At what biaxial strain in the (001) plane does the volume per atom of MgIr2O4 (spinel) reach 11.677 Å³, within 0.008 Å³? Calculations with PET-OMAD-S in UPET answer this. Runs are possible only at 0, +1, +2 and +3 %.

The first setting tried is 0 %. It yields 11.499 Å³. The result is too low, and stretching a crystal usually gives it more volume. So +1 % is the next setting. It yields 11.573 Å³.

By a linear estimate, the target lies at about +2.4 %. The closest available setting is +2 %, and it gives 11.660 Å³. The value moved toward the target but did not reach it. A run further on, at +3 %, gives 11.681 Å³. This is within the tolerance. The search ends.